# Locating the share of Br replaced by Cl at which CsPbBr3 (cubic perovskite) attains a given mean nearest-neighbour distance

This section reports on a search for the share of Br replaced by Cl at which CsPbBr3 (cubic perovskite) attains a mean nearest-neighbour distance of 3.184 Å, with a tolerance of 0.007 Å. All runs use PBEsol in VASP. The available settings are limited to 0, 33.3, 50, 83.3 and 100 %, and calculations at intermediate values are not possible.

The initial run was made at 100 % and produced 3.040 Å.

The starting setting was the most extreme one available. Its value fell short of the target. Settings on the far side do not exist, so the search moved the other way. With 83.3 %, the value is 3.053 Å.

The last step went in the right direction but not far enough, so the next run was made further on, at 33.3 %. It gave 3.108 Å.

As the last step did not go far enough, though in the right direction, the next setting was 0 %. It produced 3.179 Å.

This value agrees with the target of 3.184 Å within the tolerance, and the search ends here.